## Search among crystals that contain titanium for a specified value of the degree of spin polarisation near the Fermi level

Among 10 crystals that contain titanium, the one with a degree of spin polarisation near the Fermi level of 94.1 %, within 4.0 %, is sought. The degree of spin polarisation near the Fermi level is calculated for one candidate at a time with SCAN in VASP 6.6.1. The structures used here were obtained from a previous relaxation with PBE. The candidates are listed below together with their mean atomic masses, which are known in advance.

```
candidate,mean atomic mass (u)
TiVO4 (Imm2),27
TiCo2Ag (P-6m2),68
TiNi4W (F-43m),78
TiIrO3 (R3c),58
LaYTi2O6 (Pm),42
YScTi2O6 (P3m1),33
Hf2TiCrN4 (P2/m),64
TiPdPt2 (P4mm),136
LaTiAl2O6 (P-3m1),34
TiNbO4 (P-4m2),34
```

Candidates were chosen with reference to earlier results for crystals that contain titanium, which show that a higher mean atomic mass mostly goes with a lower degree of spin polarisation near the Fermi level. The calculation for YScTi2O6, chosen as the first candidate, gives 100.0 %. As the value exceeds the target, a candidate with a higher mean atomic mass is chosen, namely LaTiAl2O6 (34 u), which yields 100.0 %. With the result above the target, TiIrO3 is selected next for its higher mean atomic mass of 58 u. This yields 96.5 %. As this value lies within the tolerance of the target, the search among the crystals was concluded with this candidate.